**Setting the band gap of ZnTe (zinc blende) by varying the pressure**

Which pressure gives ZnTe (zinc blende) a band gap of 2.50 eV, allowing 0.02 eV? The answer comes from calculations with HSE06@PBE, run in GPAW. Before these calculations, all structures were relaxed with a different method, PBEsol. Runs can only be done at 0, 1, 2, 3 and 4 GPa. Nothing in between is available.

At 1 GPa, the first calculation yields 2.31 eV.

The first value lies below the target. Which way to move is not yet known, so a second run follows at 3 GPa, with 2.50 eV.

This lies within the tolerance, and the search ends.